**Matching a required shear modulus among crystals that contain titanium**

Of 9 crystals that contain titanium, one is sought whose shear modulus comes to 122.5 GPa, within 5.0 GPa. Each candidate is calculated in turn with PET-OMAD-S in UPET. Each candidate's formation energy, as found in earlier calculations, appears in the table below.

<table>
<tr><th>candidate</th><th>formation energy (eV/atom)</th></tr>
<tr><td>Ti3VSi3Ge (Pm)</td><td>-0.519</td></tr>
<tr><td>TiAlN2 (P4/mmm)</td><td>-1.523</td></tr>
<tr><td>Ti4AlInC2 (P-6m2)</td><td>-0.758</td></tr>
<tr><td>Hf2TiWSi8 (C222)</td><td>-0.549</td></tr>
<tr><td>Ti2Nb3Si3 (P6_3/mcm)</td><td>-0.762</td></tr>
<tr><td>TiTa2Al9 (C2/m)</td><td>-0.348</td></tr>
<tr><td>Ti4TaNbRu6 (Amm2)</td><td>-0.587</td></tr>
<tr><td>TiNbAl2Ru4 (P4/mmm)</td><td>-0.723</td></tr>
<tr><td>Hf2TiC2N (P-3m1)</td><td>-1.344</td></tr>
</table>

For crystals that contain titanium, earlier results link a higher formation energy to a lower shear modulus in most cases. The choice of the next candidate follows this trend. The first candidate is TiAlN2, with a shear modulus of 179.8 GPa. Too high, so the search moves to a higher formation energy. The choice is Ti2Nb3Si3, with -0.762 eV/atom, which gives 57.1 GPa. To raise the result, a crystal with a lower formation energy is taken: Hf2TiC2N (-1.344 eV/atom). Its result is 177.4 GPa. The search ends without a match. From the results so far and the rule that guided the search, the wanted crystal should have a formation energy between -1.344 eV/atom and -0.762 eV/atom, yet no untried candidate falls in that range. The closest result was 177.4 GPa, for Hf2TiC2N.